Which of 11 crystals of space group I-42d that contain nitrogen has a density of 5.550 g/cm³, within 0.100 g/cm³? The density is calculated with r2SCAN in VASP, one candidate at a time.

For guidance, the mean atomic mass of each candidate is given here.

```
candidate  mean atomic mass (u)
TiCdN2                       47
MgSnN2                       43
GaInN2                       53
GeSnN2                       55
ScAlN2                       25
CuAsN2                       42
MgGeN2                       31
BeGeN2                       27
CuPN2                        31
MgTiN2                       25
CdGeN2                       53
```

The choice draws on earlier results for crystals of space group I-42d that contain nitrogen: there, a higher mean atomic mass usually comes with a higher density. For ScAlN2, the first candidate, the density comes out as 3.361 g/cm³. The value falls short of the target, which points to a higher mean atomic mass. TiCdN2, with 47 u, gives 5.602 g/cm³. This is the crystal the search was looking for.